## A crystal with a given ionisation energy among films with (001) faces

We search 10 films with (001) faces for an ionisation energy of 7.5 eV, within 0.1 eV. Each candidate is calculated in turn with LDA in VASP. Relaxation of the structures was done earlier with PBE, not with the method used here.

Earlier calculations give the band gap for each candidate. These values are listed below.

| candidate | crystal structure | film | band gap (eV) |
|---|---|---|---|
| Sn(001) | diamond | 5.0 Å, H-capped | 1.5 |
| ZrSiO4(001) | I4_1/a | 8.0 Å | 4.0 |
| HfO2(001) | Pbca | 15.3 Å | 3.5 |
| HfTiO4(001) | P2_1/c | 10.4 Å | 2.5 |
| Sc4InN5(001) | I4/m | 9.1 Å | 1.1 |
| ZrO2(001) | P2_1/c | 10.6 Å | 3.8 |
| BiSeCl(001) | Pnma | 15.6 Å | 1.5 |
| ZrHfO4(001) | P2_1/c | 5.4 Å | 3.4 |
| AgCl(001) | rock salt | 11.2 Å | 0.9 |
| SiO2(001) | P4_12_12 | 8.8 Å | 3.5 |

Earlier data on films with (001) faces show a trend. A larger band gap mostly comes with a higher ionisation energy. We start with ZrHfO4(001), which gives 7.0 eV. The value is below the target, so we pick a larger band gap. ZrSiO4(001) has 4.0 eV and gives 7.7 eV. A linear estimate from the last two results gives a band gap of about 3.8 eV. The closest remaining candidate is ZrO2(001) (3.8 eV), which gives 7.5 eV. That is within the tolerance, so this crystal is the one sought. The search took three runs.